### Screening of crystals of three elements for a target minimum direct gap

The task was to find which of 14 crystals of three elements had a minimum direct gap of 0.8 eV, within 0.1 eV. The minimum direct gap was calculated with PBE+D3 in Quantum ESPRESSO 7.5 for one candidate at a time. The crystal structures used here had been relaxed beforehand with PBEsol.

For all candidates, the mean atomic mass was already available, as shown in the table.

| candidate | mean atomic mass (u) |
|---|---|
| NaLaS2 (R-3m) | 57 |
| SiGeO4 (C2) | 27 |
| Zn6Te5Se (Cm) | 92 |
| Si2SnO6 (C222) | 30 |
| LiAlS2 (R3m) | 25 |
| MgZn2Te3 (P3m1) | 90 |
| ZnCdTe2 (R3m) | 108 |
| Ge2SnO6 (C222) | 40 |
| Al2AsP (R3m) | 40 |
| BaSeS (Cc) | 83 |
| Si3GeC4 (Amm2) | 26 |
| Si3SnC4 (Amm2) | 31 |
| CdZnS2 (P3m1) | 60 |
| SiGe5N8 (Pm) | 36 |

Since earlier results for crystals of three elements mostly paired a higher mean atomic mass with a smaller minimum direct gap, this was used to decide which candidate to try.

For the first candidate, BaSeS, the minimum direct gap was 1.1 eV. Since the result was above the target, I moved to a higher mean atomic mass and took Zn6Te5Se (92 u). This gave 1.2 eV. For Zn6Te5Se, the result went the wrong way, against the rule of thumb. The mean atomic mass was therefore not the whole story, and the search continued. To bring the value down, a candidate with a higher mean atomic mass was needed. The choice was ZnCdTe2, at 108 u, and its result was 0.8 eV. This was the crystal that was being looked for, so the search ended.